### Finding the share of Hf replaced by Ti that gives HfO2 (P4_2/nmc) the wanted volume per atom

I want to know at which share of Hf replaced by Ti the volume per atom of HfO2 (P4_2/nmc) comes to 10.08 Å³, within 0.06 Å³. To find out, I run PBEsol calculations in Quantum ESPRESSO. For this question, I am limited to 0, 25, 50, 75 and 100 %.

I begin at 100 %, which gives 9.67 Å³. Since I began at an extreme setting and the value was too low, every remaining candidate lies on one side of it. I therefore move to 50 % and obtain 10.50 Å³.

If I draw a straight line through the last two results, it meets the target near 75 %. I run the closest available setting, 75 %, and obtain 10.05 Å³. With this I have reached 10.08 Å³ within the tolerance, after three runs in all.